**Finding the biaxial strain in the (0001) plane that gives NbWSeS3 (P3m1) a target volume per atom**

The question here is at which biaxial strain in the (0001) plane the volume per atom of NbWSeS3 (P3m1) reaches 18.12 Å³, within 0.05 Å³, and we answer it with PBE+D3(BJ) calculations in GPAW 26.7.0. Runs are only possible at the following settings: -2.4, -1.6, -0.8 and 0 %.

The search begins at 0 %, where the value is 18.55 Å³.

Our current value is too high. Physics points the way here: stretching a crystal usually gives it more volume. Following that, we moved to -0.8 % and obtained 18.27 Å³.

A linear estimate based on the last two runs suggests about -1.23 %, so the next run is at -1.6 %, which comes out at 18.01 Å³.

The search ends without a setting that meets the tolerance. The target of 18.12 Å³ lies between the results for the neighbouring settings -1.6 % and -0.8 %, but neither comes close enough. The nearer of the two is -1.6 %, with 18.01 Å³, and a straight line between the two results reaches the target at about -1.26 %.